Thickness of a film with (100) faces needed for a chosen density of states near the Fermi level in Hf4CuAu (C2/m)

This search uses revPBE in SIESTA to find out at which thickness of a film with (100) faces the density of states near the Fermi level of Hf4CuAu (C2/m) comes to 1.02 states/eV per atom, within 0.06 states/eV per atom. For the record, PBE was used to relax the crystal structures before these values were calculated. The available settings are limited to 5.7, 11.4, 17.2 and 22.9 Å.

Run one is at 11.4 Å and comes out at 1.58 states/eV per atom. That is above the target, and a single run does not show which way to move, so a second run is made at 5.7 Å. It gives 2.19 states/eV per atom. That step went the wrong way. At 22.9 Å, on the other side, the result is 0.99 states/eV per atom. That is within tolerance of the target, so the search stops here after three runs.